To find which of 9 crystals of two elements reaches an elastic constant C11 of 122 GPa (within 20 GPa), I ran PBEsol in VASP on one candidate after another.

The table below lists the volume per atom of every candidate, as known from earlier calculations.

| candidate | structure | volume per atom (Å³) |
|---|---|---|
| Ag3Pd | P-6m2 | 16.05 |
| GaTe | rock salt | 24.45 |
| Zn3Pd | P-6m2 | 14.16 |
| MgS | wurtzite | 22.52 |
| NiTe2 | Pa-3 | 20.95 |
| OsS2 | Pa-3 | 14.70 |
| Ca3Bi2 | P-3m1 | 33.78 |
| Co2P | antifluorite | 11.03 |
| Si3Sn | P-3m1 | 23.27 |

I chose the next candidate using a trend from earlier results: for crystals of two elements, a larger volume per atom mostly means a lower elastic constant C11. The first run, on Ag3Pd, gives 211 GPa. This is too high, so a crystal with a larger volume per atom is next: NiTe2, with 20.95 Å³. It gives 155 GPa. Linearly, the last two results point to a volume per atom of about 23.84 Å³. The nearest remaining crystal is Si3Sn with 23.27 Å³. It comes out at 129 GPa. So this crystal is the answer, after three runs.